For KNO3 (R3m), the biaxial strain in the (10-10) plane is varied until the volume per atom reaches 15.256 Å³ within 0.010 Å³. All runs use PBEsol in VASP. Only the settings -0.5, 0, +0.5 and +1 % are supported for runs.

The first run, at +1 %, gives 15.535 Å³. 0 % is chosen next because the value is too high and stretching a crystal usually gives it more volume. The calculation returns 15.349 Å³.

A straight line through the last two runs reaches the target at about −0.50 %. The nearest available setting is −0.5 %, which gives 15.249 Å³. This is within the tolerance of the target, and the search ends after three runs.